## Setting the volume per atom of YN (rock salt) by varying the biaxial strain in the (111) plane

Which biaxial strain in the (111) plane gives YN (rock salt) a volume per atom of 14.374 Å³, within 0.020 Å³? We address this with HSE06 calculations in the unnamed plane-wave code. Calculations are available only at -1.5, -1, -0.5 and 0 %.

We begin with -0.5 %, which gives 14.429 Å³. The result to date is too high. The next step follows from the fact that stretching a crystal usually gives it more volume. Setting -1 % gives 14.318 Å³. Between -1 % and -0.5 %, two neighbouring settings, the result passes the target of 14.374 Å³. Both results lie outside the tolerance. With 14.429 Å³, -0.5 % is the closer of the two. The target would be reached at roughly -0.75 % on a straight line.